At which biaxial strain in the (001) plane does the density of Ta2NbCo12W (I4/mmm) reach 11.998 g/cm³, within 0.020 g/cm³? We answer this with PET-OMAD-S calculations in UPET. Only the settings -0.8, 0, +0.8 and +1.6 % can be used.

A first calculation at -0.8 % yields 12.314 g/cm³. The last result is too high, and stretching a crystal usually lowers its density. The next setting is 0 %. It yields 12.202 g/cm³.

From a straight line through the last two points, the target lies at about +1.46 %. The run at +1.6 % gives 12.006 g/cm³. That is close enough to 11.998 g/cm³. No further runs are needed.

The table below lists all runs in the order they were made.

| strain (%) | density (g/cm³) |
|---|---|
| -0.8 | 12.314 |
| 0 | 12.202 |
| 1.6 | 12.006 |